### BaTiO3 (R3m): setting elastic constant C11 by pressure

Target for BaTiO3 (R3m): elastic constant C11 of 305.8 GPa, tolerance 9.0 GPa. The setting varied is pressure. Calculations use PBEsol in VASP. Only 0, 4, 8 and 16 GPa are open for calculation.

At 0 GPa the result is 268.0 GPa.

Run one sat at the edge of the available settings and came out too low. With one side left to search, 4 GPa is next. Result: 310.5 GPa. This result is close enough to 305.8 GPa, and the search ends.